The search covers 9 crystals that contain gallium. Its aim is a volume per atom of 27.092 Å³, within 0.700 Å³. Each step is one calculation with SevenNet-l3i5+D3(BJ) in SevenNet 0.13.0. For each candidate, the mean atomic mass is known in advance:

```
candidate   structure  mean atomic mass (u)
Ga3SeS2          C2/m                    59
Ga3AlN4            Cm                    37
GaS              R-3m                    51
Al3GaO6           R-3                    25
ScGaIn2N4        R-3m                    50
GaS            P6_3mc                    51
GaIn2N3          Imm2                    57
GaInTe2         P-6m2                   110
Al4Ga3InN8         P1                    34
```

For crystals that contain gallium, the mean atomic mass and the volume per atom tend to rise together. A higher mean atomic mass usually means a larger volume per atom. The search uses this pattern.

The search starts with GaIn2N3. The result is 14.274 Å³. The result falls short. Next comes GaInTe2, with a higher mean atomic mass of 110 u. The calculation gives 32.487 Å³. This is above the target. The next candidate should have a lower mean atomic mass. The choice is Ga3SeS2 (59 u), which gives 22.575 Å³. No match was found. For the wanted crystal, the mean atomic mass should lie between 59 u and 110 u. This follows from the results so far and from the rule that guided the search. No candidate left untried falls between these values. The result nearest to this range was that of Ga3SeS2, at 22.575 Å³.